### Candidates among crystals of space group R-3m for a specified mean nearest-neighbour distance

Question: which of 11 crystals of space group R-3m reaches a mean nearest-neighbour distance of 2.651 Å, within 0.040 Å? I compute candidates one by one using PBE in VASP 6.6.1. Each candidate's mean atomic mass is known in advance. The table gives it.

| candidate | mean atomic mass (u) |
|---|---|
| Mg8As4Br3Cl | 48.08 |
| Zr3CrN4 | 47.71 |
| Sc2Al2InN5 | 32.87 |
| ZrTaGe2 | 104.36 |
| Co2Ni3O5 | 37.39 |
| PrCuO2 | 59.11 |
| Y2Sc5N7 | 35.76 |
| TlBiSe2 | 142.83 |
| Cd2SbI | 118.37 |
| Sn2NCl | 71.72 |
| LaNd | 141.57 |

I rely on a trend from earlier results for crystals of space group R-3m: those whose mean atomic mass is higher mostly have a mean nearest-neighbour distance that is larger.

The search begins with Sc2Al2InN5, with a mean nearest-neighbour distance of 2.166 Å. Too low. I pick Sn2NCl, with a higher mean atomic mass of 71.72 u, and get 2.662 Å. That puts it within the tolerance of the target, so this is the crystal sought, found after two runs.